Which strain along [110] under uniaxial stress brings BaSrTi2O6 (Fm-3m) to the wanted volume per atom?

We calculate the volume per atom of BaSrTi2O6 (Fm-3m) with rigid-ion Morse in LAMMPS at several values of the strain along [110] under uniaxial stress, and stop when it reaches 12.450 Å³ within 0.006 Å³. We restrict the search to -1, -0.5, 0, +0.5 and +1 %, since the setup allows runs at these settings only.

Our first run uses +0.5 % and returns 12.493 Å³. The result so far is too high. Since stretching a crystal usually gives it more volume, the search moves to -0.5 %, which gives 12.432 Å³.

By a linear estimate, the target lies at about -0.20 %. The run at 0 %, the nearest available setting, gives 12.463 Å³. Neither -0.5 % nor 0 % reaches the tolerance, although 12.450 Å³ lies between their results. The search therefore stops with 0 % as the nearest setting, giving 12.463 Å³, and estimates by a straight line that the target falls at about -0.21 %.

The following table collects every run from the steps above in the order we carried them out.

```
strain (%)	volume per atom (Å³)
0.5	12.493
-0.5	12.432
0	12.463
```